The question here is which of 12 crystals of space group P3m1 that contain nitrogen has a volume per atom of 13.46 Å³, to within 0.60 Å³. We calculate the volume per atom for one candidate at a time with PBE in VASP. We already have the mean atomic mass for all the candidates. It is given in the table below.

| candidate | mean atomic mass (u) |
|---|---|
| Al3B2AsN6 | 21.8 |
| Al8Sb3P2N3 | 42.8 |
| In3SbPN | 85.2 |
| Y3Sc2AlN6 | 39.0 |
| ZrTaNb4N6 | 60.7 |
| B2AsN | 27.6 |
| Ta2Cr3CN4 | 58.6 |
| ZrTiCrN3 | 38.9 |
| SnPbSbN | 115.4 |
| CdSiSbN | 69.1 |
| Y3Sc2BN6 | 37.6 |
| Na4PNF2 | 21.9 |

The choice is guided by earlier results for crystals of space group P3m1 that contain nitrogen, in which candidates with a higher mean atomic mass mostly have a larger volume per atom.

A first calculation, for ZrTiCrN3, yields a volume per atom of 10.16 Å³.

Since the value is too low, a crystal with a higher mean atomic mass comes next. That is ZrTaNb4N6, at 60.7 u, and it yields 10.99 Å³.

The result is too low. Choosing a higher mean atomic mass, we take CdSiSbN, whose mean atomic mass is 69.1 u, and get 21.76 Å³.

The results gathered so far, together with the search rule, narrow the mean atomic mass of the wanted crystal to between 60.7 u and 69.1 u. As there are no untried candidates in that range, the search ends here. The closest we got was ZrTaNb4N6's value of 10.99 Å³.